We looked for the share of Al replaced by Ga that brings the band gap of AlSb (zinc blende) to 0.341 eV, with a tolerance of 0.020 eV, using PBE in VASP 6.6.1. The runs were limited to 0, 25, 50 and 100 %, so no other settings were available to us.

We started at 100 % and got 0.000 eV. The value from the first run, at the extreme setting, was too low. With only one direction left to go, we moved on to 25 %. This run gave 0.396 eV. Since the results at 25 % and 100 % are on either side of the target, the next run is at 50 %, in between. It gives 0.345 eV. That does it. 50 % gives 0.345 eV, and we reached the target of 0.341 eV in three runs. If we interpolate between our runs, the value would be exactly 0.341 eV at roughly 50.6 %.